# Pressure as a control parameter for the elastic constant C12 of CsCl (CsCl type)

It is to be determined at which pressure the elastic constant C12 of CsCl (CsCl type) reaches 22.3 GPa, within 1.0 GPa. This is answered by calculations with PET-OMAD-S in UPET 0.3.1. The available settings are limited to 0, 1.5, 3, 4.5 and 6 GPa, and no runs are possible at other values.

The initial setting is 0 GPa, for which the calculation gives 8.6 GPa.

Because the first run was placed at the end of the available range and its value was too low, the search is restricted to the settings on one side. The next run uses 3 GPa, and 22.5 GPa is obtained.

This result is accepted as within the tolerance, and the search is concluded.